Finding the pressure that gives KF (rock salt) its wanted maximum zone-centre phonon frequency without LO shift

The task: find the pressure that gives KF (rock salt) a maximum zone-centre phonon frequency without LO shift of 306 cm⁻¹, within 6 cm⁻¹. We use PBEsol in Quantum ESPRESSO. Only the settings 0, 5, 10 and 15 GPa are available for a run, and the search stays within them.

A first run at 5 GPa returns 239 cm⁻¹. The result lies below the target, and one run leaves the direction open. We therefore calculate at 15 GPa and find 308 cm⁻¹.

With this value inside the tolerance, no further run is needed. An interpolation between the runs places exactly 306 cm⁻¹ at about 14.71 GPa.